## The thickness of a film with (11-20) faces at which GaInF6 (R-3) attains a chosen electron affinity

We ask at which thickness of a film with (11-20) faces the electron affinity of GaInF6 (R-3) reaches 5.851 eV, within 0.020 eV, and answer this with r2SCAN calculations in VASP 6.6.1. Runs are available at 5.2, 7.8, 10.3 and 12.9 Å and at no other settings.

At 12.9 Å, the starting point, the result is 6.090 eV. Because the first run was already at a limit of the range and came out too high, the remaining choices all fall on one side. 7.8 Å was next in line and produced 5.860 eV. This is close enough to 5.851 eV to satisfy the tolerance, and the search stops at this point.